# Biaxial strain in the (001) plane and the minimum direct gap of Li3Bi (Fm-3m)

Calculations with PBEsol in GPAW 26.7.0 are used to determine the biaxial strain in the (001) plane at which Li3Bi (Fm-3m) has a minimum direct gap of 0.994 eV, within 0.008 eV. Runs can be carried out at -1.2, 0, +1.2 and +2.4 %, and at no other settings.

Starting at 0 %, the calculation returns 1.121 eV. The value is too high. Since one run alone does not indicate the direction, a second calculation follows at +1.2 %, yielding 1.061 eV. According to a linear estimate from the last two runs, the target lies at about +2.5 %. A run at the nearest available setting, +2.4 %, gives 0.998 eV. This lies within the tolerance, and the search ends.